# Determination of the biaxial strain in the (001) plane yielding a specified density for ScAlN2 (P4/nmm)

Calculations with r2SCAN in GPAW 26.7.0 were used to find the biaxial strain in the (001) plane at which ScAlN2 (P4/nmm) attains a density of 4.019 g/cm³, within 0.007 g/cm³. Results can be obtained at 0, +0.8, +1.6 and +2.4 %, and at no other settings.

The calculation at +1.6 %, the first of the series, gave 4.062 g/cm³. The result up to this point was too high. This, together with the fact that stretching a crystal usually lowers its density, led to +2.4 % being calculated next, and 4.018 g/cm³ was obtained.

As this falls within the tolerance, no further settings were examined. Interpolation between the runs places exactly 4.019 g/cm³ at about +2.382 %.